For Ti (hcp), we look for the strain along [0001] under uniaxial stress that gives a maximum zone-centre phonon frequency without LO shift of 310.02 cm⁻¹ within 1.00 cm⁻¹. The maximum zone-centre phonon frequency without LO shift is calculated with EAM, using LAMMPS 22 Jul 2025. Only the following settings can be used in a run: 0, +0.75, +1.5 and +2.25 %.

At 0 %, the first run gives 316.60 cm⁻¹. The result of the first run, made at the edge of the range of settings, was above the target. This leaves settings on one side only. Of these, +1.5 % is run next, with the result 303.24 cm⁻¹. A linear estimate from the last two runs puts the target near +0.74 %. We use the closest available setting, +0.75 %. It gives 310.02 cm⁻¹. This is within the tolerance, so the search ends.